We are given 12 films with (11-20) faces and need one with a surface energy of 1.202 J/m², to within 0.070 J/m². Candidates are calculated one by one using PBE in the unnamed plane-wave code. For each candidate, the mean nearest-neighbour distance from earlier calculations is listed here.

```json
[
  {"candidate": "BP(11-20)", "crystal structure": "R-3m", "film": "6.4 Å", "mean nearest-neighbour distance (Å)": 1.81},
  {"candidate": "GaInAsP(11-20)", "crystal structure": "R3m", "film": "12.4 Å", "mean nearest-neighbour distance (Å)": 2.44},
  {"candidate": "In4AuPt(11-20)", "crystal structure": "R-3m", "film": "7.0 Å", "mean nearest-neighbour distance (Å)": 2.79},
  {"candidate": "Cd2Hg2SeS3(11-20)", "crystal structure": "P3m1", "film": "6.4 Å", "mean nearest-neighbour distance (Å)": 2.51},
  {"candidate": "ScAlO3(11-20)", "crystal structure": "R3c", "film": "5.1 Å", "mean nearest-neighbour distance (Å)": 1.87},
  {"candidate": "Sn4PbTe2S3(11-20)", "crystal structure": "R3m", "film": "6.5 Å", "mean nearest-neighbour distance (Å)": 2.70},
  {"candidate": "AlBiO3(11-20)", "crystal structure": "R3c", "film": "8.1 Å", "mean nearest-neighbour distance (Å)": 1.93},
  {"candidate": "Ga2AsN(11-20)", "crystal structure": "R3m", "film": "3.6 Å", "mean nearest-neighbour distance (Å)": 2.01},
  {"candidate": "ZrTiN2(11-20)", "crystal structure": "R-3m", "film": "6.3 Å", "mean nearest-neighbour distance (Å)": 2.06},
  {"candidate": "Cd5Te4Se(11-20)", "crystal structure": "R3m", "film": "4.6 Å", "mean nearest-neighbour distance (Å)": 2.73},
  {"candidate": "AuPtSn2(11-20)", "crystal structure": "P-3m1", "film": "8.6 Å", "mean nearest-neighbour distance (Å)": 2.73},
  {"candidate": "MgZn3O4(11-20)", "crystal structure": "R-3m", "film": "6.1 Å", "mean nearest-neighbour distance (Å)": 2.01}
]
```

For films with (11-20) faces, a larger mean nearest-neighbour distance mostly goes with a lower surface energy, as earlier results show. We use this to choose. The first candidate is Cd5Te4Se(11-20), whose surface energy comes out as 0.159 J/m². To bring the value up, the next candidate has a smaller mean nearest-neighbour distance: ZrTiN2(11-20) (2.06 Å). It returns 2.508 J/m². By a straight line through the two latest results, the target lies near a mean nearest-neighbour distance of 2.43 Å. Trying GaInAsP(11-20) (2.44 Å) gives 0.561 J/m². In this exercise the search finds no crystal. The results so far, read with the guiding rule, narrow the mean nearest-neighbour distance of the wanted crystal to the range from 2.06 Å to 2.44 Å. No untried candidate has a value in that range. The best result, 0.561 J/m², belongs to GaInAsP(11-20).